Finding a chosen mean nearest-neighbour distance among crystals that contain zirconium

The target is a mean nearest-neighbour distance of 2.7164 Å, within 0.0300 Å. There are 15 crystals that contain zirconium to choose from. Candidates are calculated one by one, using PBEsol in VASP.

The table lists the mean atomic mass of each candidate. These values are already known.

```
candidate                  mean atomic mass (u)
Zr2Hf3N5 (I4/mmm)                         78.80
ZrTi3O8 (P1)                              30.23
MgZr3 (Pm-3n)                             74.49
ZrPbBi2O6 (Pmm2)                          81.24
ZrHf2V2Se10 (R3m)                         89.32
Zr3NbN4 (Pm-3m)                           52.83
Zr2HfCrF12 (R-3m)                         40.06
Zr3HfS8 (I-42m)                           59.05
ZrPb (Pnma)                              149.21
ZrTaNbGa9 (Cm)                            82.72
ZrRuN2 (C2/m)                             55.08
ZrWSi3Ge (Amm2)                           71.99
BaZrO3 (cubic perovskite)                 55.31
ZrVN2 (R-3m)                              42.55
ZrNbGe2O6 (P4/mmm)                        42.54
```

The choice is guided by earlier results. In crystals that contain zirconium, the mean atomic mass and the mean nearest-neighbour distance mostly rise together. A higher mean atomic mass points to a larger mean nearest-neighbour distance. First comes ZrTi3O8. Its result is 1.9195 Å. The value is too low. The next crystal, ZrHf2V2Se10, has a higher mean atomic mass: 89.32 u. It gives 2.6907 Å. The search ends with ZrHf2V2Se10. Its value of 2.6907 Å meets the target.